Problem: at which pressure does the band gap of AlBPN (P3m1) reach 1.123 eV, to within 0.009 eV? We answer this with PBEsol calculations in CP2K 2026.2. Keep in mind that calculations are available only at 0, 2, 4 and 8 GPa, so the answer has to be one of these settings.

Starting at 0 GPa, we find 1.216 eV. Result of the first run, at an extreme setting: too high. Settings on one side are therefore excluded, and 2 GPa is run next. It gives 1.168 eV. Drawing a straight line through the last two results, we expect the target at about 3.9 GPa. The nearest setting we can use is 4 GPa, and it gives 1.121 eV. That is close enough to the target of 1.123 eV, and the search ends after three runs.

To close, the table shows all runs in the order in which they were made.

```
pressure (GPa),band gap (eV)
0,1.216
2,1.168
4,1.121
```